The question addressed here is which of 8 crystals that contain potassium has a density of 3.11 g/cm³, within 0.09 g/cm³. The density is calculated with PBE in VASP 6.6.1 for one candidate at a time.

For all candidates the mean atomic mass is known in advance, as the following table shows.

| candidate | structure | mean atomic mass (u) |
|---|---|---|
| KTe2Cl | P6/mmm | 82.4 |
| KCdRu | P4/mmm | 84.2 |
| KRuP4 | P4/mmm | 44.0 |
| KHfO2 | P-6m2 | 62.4 |
| RbK15Cl16 | Fm-3m | 38.7 |
| K3Br | Cu3Au type | 49.3 |
| KNaBr2 | R-3m | 55.5 |
| KCd2P2 | I4/mmm | 65.2 |

Among crystals that contain potassium, a higher mean atomic mass has mostly gone together with a higher density in earlier results, which provides a guide for the search. For the first candidate, KCdRu, the result is 4.64 g/cm³. With the value too high, the next choice is KHfO2, which has a lower mean atomic mass of 62.4 u and gives 5.04 g/cm³. The outcome for KHfO2 goes against the rule of thumb, since it lies further from the target, and so the mean atomic mass cannot be all that matters. The search carries on. Because the value exceeds the target, RbK15Cl16 is tried next, since its mean atomic mass of 38.7 u is lower. It returns 2.27 g/cm³. A straight line through the last two results puts the target at a mean atomic mass of about 45.9 u. Among the remaining candidates, KRuP4 comes nearest, with 44.0 u, and it gives 3.15 g/cm³. This crystal thus meets the target of 3.11 g/cm³, which concludes the search.